A search among films that contain cadmium for a prescribed ionisation energy

The question addressed is which of 12 films that contain cadmium reaches an ionisation energy of 5.95 eV, within 0.06 eV. The ionisation energy is obtained candidate by candidate from LDA calculations in SIESTA. The crystal structures used in these calculations had previously been relaxed with PBEsol. Values of the band gap from earlier calculations are listed below for all candidates.

```
candidate          crystal structure    film  band gap (eV)
MnZnCdTe3(010)                  Imm2   4.4 Å           0.54
MgZnCd2O4(11-20)                P3m1   6.8 Å           1.03
MgCdSe2(11-20)                  P3m1   8.5 Å           2.10
ZnCdO2(11-20)                   P3m1  10.1 Å           0.75
BaCd2Sb2(10-11)                P-3m1  11.0 Å           0.52
Cd2SnO4(010)                    Pbam  14.9 Å           0.51
ZnCdSe2(010)                      Cm   6.2 Å           2.05
CdCu2SiTe4(100)                I-42m  15.2 Å           0.55
Mg2Zn3CdO6(10-10)               P31m  14.9 Å           1.51
MgCd3Te4(11-20)                  R3m   9.2 Å           1.75
CdPb2SeS2(10-10)               P-3m1  14.2 Å           0.78
MgCdF4(100)                     Cmmm  10.4 Å           3.01
```

Among films that contain cadmium, a larger band gap has in earlier results mostly gone with a higher ionisation energy, and the selection is guided accordingly.

The search begins with MgZnCd2O4(11-20), which gives 5.79 eV.

The value is below the target. A larger band gap is therefore sought, and Mg2Zn3CdO6(10-10) (1.51 eV) is calculated next, giving 5.82 eV.

As the result falls short of the target, the next candidate should have a larger band gap. MgCd3Te4(11-20), at 1.75 eV, is chosen and yields 5.54 eV.

With MgCd3Te4(11-20), the result moves in the opposite direction to that suggested by the rule of thumb. The band gap is clearly not all that counts, and the search continues with the remaining candidates. As the result falls short of the target, the next candidate should have a larger band gap. ZnCdSe2(010), at 2.05 eV, is chosen and yields 5.96 eV.

This result matches the target within the tolerance, so the crystal is the one being looked for. The search required four runs.